Our question is this: which strain along [0001] under uniaxial stress brings the volume per atom of ScAlIn2O6 (R3) to 11.14 Å³, to within 0.01 Å³? To find out, we run calculations with PET-OMAD-S in UPET 0.3.1. We can only run the calculations at the following settings: -4.5, -3, -1.5 and 0 %. Values in between are not available.

The first run, at 0 %, gives 11.23 Å³. The value so far is too high. Since stretching a crystal usually gives it more volume, the next run uses -1.5 %, and it gives 11.14 Å³. Good, that lies within the tolerance of the target value. The search ends here.